Looking through crystals that contain niobium to match a required maximum zone-centre phonon frequency without LO shift

The question was which of 10 crystals that contain niobium would reach a maximum zone-centre phonon frequency without LO shift of 229.6 cm⁻¹, to within 20.0 cm⁻¹. To answer it, the maximum zone-centre phonon frequency without LO shift was calculated for one candidate after another with PBEsol, using VASP 6.6.1.

For each candidate, the volume per atom was known from earlier calculations. The values were as follows.

```
candidate,structure,volume per atom (Å³)
NbCo2Pt,P4/mmm,12.847
Ta2NbSi6,C222,14.336
ScNbF8,Amm2,11.919
NbVCO,P3m1,9.869
NbMo3,Immm,15.819
TaNb2CN2,P3m1,10.835
LiNbO3,Amm2,12.266
NbAlO4,C2/c,9.389
NbMo2,Fmmm,15.972
Na3NbO8,I-42m,12.449
```

The choice was guided by earlier results for crystals that contain niobium, in which a larger volume per atom was mostly found together with a lower maximum zone-centre phonon frequency without LO shift. The first calculation was for NbAlO4, and the result was 780.4 cm⁻¹. The value was too high. The next candidate therefore had a larger volume per atom: Ta2NbSi6, with 14.336 Å³, which gave 407.5 cm⁻¹. This was too high, so a crystal with a larger volume per atom was chosen next: NbMo2, whose volume per atom was 15.972 Å³. It gave 239.1 cm⁻¹. Since this was close enough to 229.6 cm⁻¹, this crystal was the one looked for and the search ended after three runs.